**Searching among crystals of space group Cmmm that contain boron for a given Debye temperature**

I wanted to find out which of 8 crystals of space group Cmmm that contain boron had a Debye temperature of 452 K, within 20 K. The candidates were calculated one at a time with PET-OMat-S in UPET. The following table gives the mean nearest-neighbour distance of the candidates, which had been calculated earlier.

```
candidate  mean nearest-neighbour distance (Å)
ZrTi2NbB8                                 1.98
AlInCo4B4                                 2.03
AlRe2B2                                   2.13
Mg3FeB8                                   1.96
AlMo2B2                                   2.13
AlInFe4B4                                 2.03
ZrTiNb2B8                                 2.00
ThFeB4                                    1.98
```

The choice was guided by earlier results for crystals of space group Cmmm that contain boron, in which a larger mean nearest-neighbour distance was mostly found together with a lower Debye temperature.

The first candidate was AlInFe4B4, with a calculated Debye temperature of 529 K. To bring the value down, a candidate with a larger mean nearest-neighbour distance was needed. The choice was AlRe2B2, at 2.13 Å, and its result was 465 K. The result was within the tolerance, so this crystal was the one looked for.